Here the question is which crystal among 10 crystals that contain indium reaches a linear thermal expansion coefficient at 300 K of 5.61 ×10⁻⁶/K, within 0.50 ×10⁻⁶/K. We calculate the linear thermal expansion coefficient at 300 K candidate by candidate with PBEsol in VASP.

From earlier calculations we know the Debye temperature of each candidate, and these values are collected in the table that follows.

```
candidate      structure  elastic Debye temperature (K)
Ga2InAs3            Imm2                         293.33
LiInSi      half-Heusler                         387.40
InBSbN               R3m                         350.14
Al2InAs3            P3m1                         317.56
InAuO2          P6_3/mmc                         257.83
Al2InAsP2           P3m1                         376.93
LaIn3         Cu3Au type                         231.80
Al3InN4               Cm                         671.28
Ga2InCu3O6          C2/m                         422.32
GaInAs2             R-3m                         233.16
```

For crystals that contain indium, earlier results suggest that a higher Debye temperature mostly goes with a smaller linear thermal expansion coefficient at 300 K. This trend helps us decide which candidate to try next.

1. As a first candidate we take GaInAs2, which gives 19.45 ×10⁻⁶/K.
2. Too high. A crystal with a higher Debye temperature should bring us closer, so we try Ga2InCu3O6 with 422.32 K, which gives 5.85 ×10⁻⁶/K.

This matches the target of 5.61 ×10⁻⁶/K, so the search stops after two runs.